Using UPET 0.3.1 and PET-OMAD-S, the maximum zone-centre phonon frequency without LO shift of 13 crystals that contain silver is calculated candidate by candidate until one reaches 329 cm⁻¹ within 7 cm⁻¹. The table gives the known mean atomic mass of the candidates.

| candidate | mean atomic mass (u) |
|---|---|
| LiLaAg2 (P4/mmm) | 90 |
| Ag3Pb3AsP2 (P-6) | 120 |
| ZnAg2GeTe4 (I-4) | 108 |
| InAgSe2 (P3m1) | 95 |
| Mg3Ag2P2S (P4/mmm) | 48 |
| Ag3Au3Sn2 (Pmm2) | 144 |
| LaAgO2 (R-3m) | 70 |
| AlAgTe2 (I-42d) | 98 |
| Cu2AgIr (P3m1) | 107 |
| Al5Ag3 (P4/mmm) | 57 |
| Cs2Ag2Br3Cl3 (Fmm2) | 83 |
| Ag2SbPS4 (C2/m) | 62 |
| Ag2PdBr4 (P4/mmm) | 92 |

Here we rely on earlier results for crystals that contain silver, in which a higher mean atomic mass mostly goes together with a lower maximum zone-centre phonon frequency without LO shift.

We begin with Ag3Pb3AsP2 and obtain 202 cm⁻¹. Too low, then. Next is Cs2Ag2Br3Cl3, whose mean atomic mass of 83 u is lower, and it yields 290 cm⁻¹. Next, a linear estimate gives a mean atomic mass of about 67 u, and LaAgO2, with 70 u, is the closest candidate left. It gives 557 cm⁻¹. In this exercise the search finds no crystal. The results so far, read with the guiding rule, narrow the mean atomic mass of the wanted crystal to the range from 70 u to 83 u. No untried candidate has a value in that range. The best result, 290 cm⁻¹, belongs to Cs2Ag2Br3Cl3.